Selecting from crystals of space group Cc by formation energy

The workflow calculates the formation energy of 12 crystals of space group Cc, one at a time. It stops when a result lies within 0.10 eV/atom of -0.70 eV/atom. The calculations use PBE in CP2K 2026.2.

For all candidates, the mean atomic mass is known in advance. It is listed in the following table.

```
candidate,mean atomic mass (u)
TiGeN2O,32.9
YAlGaN3,37.9
Si3Ge,39.2
SiO2,20.0
Hf2SiN4,63.0
YMg2PO6,26.4
GeO2,34.9
AsPO5,26.6
ScSbTe3,109.9
BiSbTe3,142.7
SnO2,50.2
Au2PbS3,116.2
```

Earlier results cover crystals of space group Cc. They show that a higher mean atomic mass mostly comes with a higher formation energy. The workflow uses this to pick candidates. The first candidate is YMg2PO6. Its formation energy comes out as -2.43 eV/atom. The value falls short of the target. A crystal with a higher mean atomic mass is chosen next: ScSbTe3, at 109.9 u. It gives -0.53 eV/atom. This result is too high. The next candidate therefore has a lower mean atomic mass. It is Hf2SiN4, with a mean atomic mass of 63.0 u. Its result is -1.41 eV/atom. The search is complete, and it did not find the wanted crystal. Its mean atomic mass should fall between 63.0 u and 109.9 u, given the results and the rule used to choose candidates. No remaining candidate falls there. The closest result, -0.53 eV/atom, belongs to ScSbTe3. This took three runs in all.